Here the goal is a volume per atom of 13.94 Å³ for YN (rock salt), to within 0.02 Å³, by adjusting the strain along [110] under uniaxial stress. I did the calculations with PBEsol in ABINIT. For this I'm restricted to runs at -4.5, -3, -1.5 and 0 %.

My first run was at 0 %, which gives 14.32 Å³. The result so far is too high, and stretching a crystal usually gives it more volume. That points to -1.5 %, and the run there gave 14.19 Å³. Linearly, the last two runs point to about -4.4 %. I used -4.5 %, the nearest available setting, which comes out at 13.93 Å³. That meets the target within the tolerance, after three runs.